On the pressure required for a prescribed density of Cd (hcp)

The target is a density of 9.406 g/cm³ for Cd (hcp), within 0.030 g/cm³. The corresponding pressure is located by a sequence of PBEsol calculations in the unnamed code. Only the settings 0, 1, 2, 3 and 4 GPa are accessible to the calculations.

The search begins at 0 GPa, where the value is 9.000 g/cm³. The current value is too low. It is known that pressure raises the density. The search therefore moves to 2 GPa, which yields 9.276 g/cm³. The straight line through the two most recent results meets the target at roughly 2.9 GPa. At 3 GPa, the nearest setting that can be used, the calculation gives 9.401 g/cm³. With this result inside the tolerance, the search ends.